Calculations with GPAW at the PBEsol level were carried out candidate by candidate to find which of 13 crystals that contain zirconium has a formation energy of -3.100 eV/atom within 0.100 eV/atom.

For every candidate, the mean atomic mass was available beforehand and is given below.

```json
[
  {"candidate": "ZrHfIn2", "structure": "P2_1/m", "mean atomic mass (u)": 125},
  {"candidate": "ZrTiNi2", "structure": "Pm", "mean atomic mass (u)": 64},
  {"candidate": "ZrHf4SnO12", "structure": "I222", "mean atomic mass (u)": 62},
  {"candidate": "BaSr2Zr3O9", "structure": "P-3m1", "mean atomic mass (u)": 49},
  {"candidate": "Zr2NbCN2", "structure": "I4mm", "mean atomic mass (u)": 53},
  {"candidate": "ZrCo6SiGe5", "structure": "P-6m2", "mean atomic mass (u)": 64},
  {"candidate": "CaSc2ZrO6", "structure": "R32", "mean atomic mass (u)": 32},
  {"candidate": "Zr8Al4CN3", "structure": "P-3m1", "mean atomic mass (u)": 56},
  {"candidate": "Zr2MoN3", "structure": "P-3m1", "mean atomic mass (u)": 53},
  {"candidate": "BaZrHfSnO6", "structure": "I-4", "mean atomic mass (u)": 62},
  {"candidate": "ZrMoN2", "structure": "P-3m1", "mean atomic mass (u)": 54},
  {"candidate": "ZrMo5N6", "structure": "C2/m", "mean atomic mass (u)": 55},
  {"candidate": "Zr2HfSnO8", "structure": "I-42m", "mean atomic mass (u)": 51}
]
```

Earlier results for crystals that contain zirconium show that those with a higher mean atomic mass mostly have a higher formation energy. This guides the choice among the candidates.

1. We began with ZrCo6SiGe5, whose formation energy comes out as -0.459 eV/atom.
2. With the result above the target, we turned to CaSc2ZrO6, whose mean atomic mass of 32 u is lower, and found -3.328 eV/atom.
3. As the result is too low, BaSr2Zr3O9 was taken next because of its higher mean atomic mass, 49 u, and it gives -3.354 eV/atom.
4. This result for BaSr2Zr3O9 goes against the rule of thumb, moving away from the target, and so the mean atomic mass cannot be all that matters. With the result below the target, we turned to Zr2NbCN2, whose mean atomic mass of 53 u is higher, and found -1.409 eV/atom.
5. Being too high, this led us to a candidate with a lower mean atomic mass, namely Zr2HfSnO8 (51 u), for which the calculation gives -3.061 eV/atom.

Since this lies within the tolerance, this crystal is the one that was looked for, and five runs were needed in all.